The task: find the thickness of a film with (10-10) faces at which InSb (wurtzite) has a band gap of 0.393 eV, give or take 0.040 eV. Each trial is a PBEsol calculation run in VASP. The available settings are limited to 4, 8, 11.9 and 15.9 Å.

Run one is at 11.9 Å and yields 0.560 eV.
We are above the target and need a second point to find the direction. At 15.9 Å, the result is 0.378 eV.
That is close enough to the target of 0.393 eV, and we can stop.